Which of 12 crystals that contain potassium has a density of 8.39 g/cm³, within 0.20 g/cm³? We calculate the density with SevenNet-0 in SevenNet, one candidate at a time. Below we list the mean atomic mass of the candidates, known beforehand.

| candidate | structure | mean atomic mass (u) |
|---|---|---|
| KNaNbSbO6 | F-43m | 37.3 |
| KCaCO3F | P-6m2 | 22.6 |
| KCrAs2O7 | C2 | 32.1 |
| K2O | P-3 | 31.4 |
| RbKHfCl6 | F-43m | 57.3 |
| KLaZr2O6 | Pmm2 | 45.6 |
| K2NiF4 | I4/mmm | 30.4 |
| KLaSn2O6 | P4/mmm | 51.1 |
| KHf2BiO6 | P4/mmm | 70.1 |
| KNaSe | half-Heusler | 47.0 |
| KBaGeO3F | P-6m2 | 45.2 |
| KLaTiO4 | P4/nmm | 41.4 |

For crystals that contain potassium, earlier results link a higher mean atomic mass to a higher density in most cases. We let this steer the search.

We start with KLaTiO4, whose density comes out at 4.72 g/cm³. That is too low, so we turn to a crystal with a higher mean atomic mass: RbKHfCl6, with 57.3 u. It gives 3.13 g/cm³. Contrary to the rule of thumb, RbKHfCl6 takes us further from the target. Clearly, the mean atomic mass is not all that counts. Since the value lies below the target, we move to a higher mean atomic mass and take KHf2BiO6, at 70.1 u. It yields 8.30 g/cm³. With this crystal the search is complete after three runs, since it is the one we are looking for.